**Target maximum zone-centre phonon frequency without LO shift among crystals of three elements**

Which of 11 crystals of three elements has a maximum zone-centre phonon frequency without LO shift of 1178.70 cm⁻¹, within 20.00 cm⁻¹? The maximum zone-centre phonon frequency without LO shift is calculated with SevenNet-0 in SevenNet, one candidate at a time.

For each candidate, the volume per atom from earlier calculations is as follows.

```
candidate  structure  volume per atom (Å³)
AlGaO3        I4/mcm                   9.9
Zr6TiTe2       P-62m                  22.4
GePbSe4         Cmmm                  28.8
MoSnS4          Imma                  22.6
TaNbCo4        P-6m2                  12.8
YIr2Si2       I4/mmm                  16.7
TiTaCo6       P4/mmm                  11.8
NaMg4Sc        F-43m                  25.5
Sc3AlO6           R3                  11.1
Co3Ag5Ru2      P-6m2                  15.2
Al2SeS        Pmn2_1                  25.0
```

For crystals of three elements, earlier results link a larger volume per atom mostly to a lower maximum zone-centre phonon frequency without LO shift. The search uses this to choose candidates.

1. First candidate: NaMg4Sc, giving 274.84 cm⁻¹.
2. The result is too low, so AlGaO3 follows, with a smaller volume per atom of 9.9 Å³. It yields 1188.41 cm⁻¹.

With the result inside the tolerance of the target, this crystal is the one sought. The search took two runs.